### Search over strain along [0001] under uniaxial stress for a chosen minimum optical phonon frequency of Zn2SiGeSe6 (R3)

The target was a minimum optical phonon frequency of 46.9 cm⁻¹ for Zn2SiGeSe6 (R3), within 0.4 cm⁻¹, reached by varying the strain along [0001] under uniaxial stress. The calculations used HSE06+D3(BJ) in the unnamed code. Runs were possible only at -1.5, -0.75, 0, +0.75 and +1.5 %.

A first calculation at -0.75 % returned 41.0 cm⁻¹. Since the result was too low and the direction was not yet known, a run at +0.75 % was added. It returned 45.9 cm⁻¹. The last step went the right way but not far enough, so the next run was at +1.5 %. It gave 48.1 cm⁻¹. The target, 46.9 cm⁻¹, was bracketed by +0.75 % and +1.5 % but not reached within the tolerance by either. Of the two, +0.75 % was closer and gave 45.9 cm⁻¹. On a straight line between the results, the target fell at about +1.09 %.

For reference, each run is listed below in order of execution.

| strain (%) | min. optical phonon at Γ (cm⁻¹) |
|---|---|
| -0.75 | 41.0 |
| 0.75 | 45.9 |
| 1.5 | 48.1 |